## Locating a target band gap among crystals of two elements

The question here is which of 14 crystals of two elements has a band gap of 1.9 eV, within 0.2 eV. The band gap is calculated with HSE06+D3(BJ) in VASP 6.6.1, one candidate at a time. These calculations start from structures previously relaxed with r2SCAN+D3(BJ). The mean atomic mass of each candidate is already known and is listed below.

```
candidate  structure  mean atomic mass (u)
TiSe3         P2_1/m                 71.20
GaS             R-3m                 50.89
PI5           P4/nmm                110.91
WSe2             R3m                113.93
CO2             Pbcn                 14.67
NbS2       CdI2 type                 52.34
PCl5          P4/nmm                 34.70
Te2C            Cmce                 89.07
GaSe             R3m                 74.35
Sb2S3           Pnma                 67.94
As4Te3          R-3m                 97.50
TaS2        P6_3/mmc                 81.69
SO2             Aea2                 21.35
HgF        rock salt                109.79
```

Earlier results for crystals of two elements show that those with a higher mean atomic mass mostly have a smaller band gap. This guides the choice of the next candidate. The first candidate is Te2C, and its band gap comes out as 1.0 eV. Being below the target, this points to a lower mean atomic mass, so we try GaSe at 74.35 u. It yields 1.9 eV. This is the crystal we wanted, and the search ended after two runs.